To find out at which biaxial strain in the (0001) plane the density of AlAgS2 (P3m1) equals 4.819 g/cm³ within 0.020 g/cm³, a series of PBEsol runs was made in the unnamed plane-wave code. The available runs cover -3, -1.5, 0, +1.5 and +3 %, and nothing in between or beyond.

The first run, at 0 %, gives 4.623 g/cm³. The value so far is too low. Since stretching a crystal usually lowers its density, the next setting to try is -1.5 %, which gives 4.723 g/cm³. Drawing a straight line through the last two results puts the target near -2.9 %. The nearest setting we can use is -3 %, with a result of 4.829 g/cm³. This lands within the tolerance around the target of 4.819 g/cm³, so no further runs are needed.